Calculations with SevenNet-0 in SevenNet serve to establish the biaxial strain in the (0001) plane at which SiC (P6_3mc) attains a density of 3.26 g/cm³, within 0.01 g/cm³. The available runs are restricted to the settings -2.4, -1.6, -0.8 and 0 %.

A first calculation at 0 % gives 3.17 g/cm³. The last value was too low. Because stretching a crystal usually lowers its density, the search continued at -0.8 %, where the value is 3.21 g/cm³. From the last two runs, a linear estimate puts the target at approximately -1.80 %. The next run is therefore at -1.6 %, the nearest setting available, and gives 3.25 g/cm³. With 3.25 g/cm³ at -1.6 %, the target of 3.26 g/cm³ is met. In total, three runs were needed.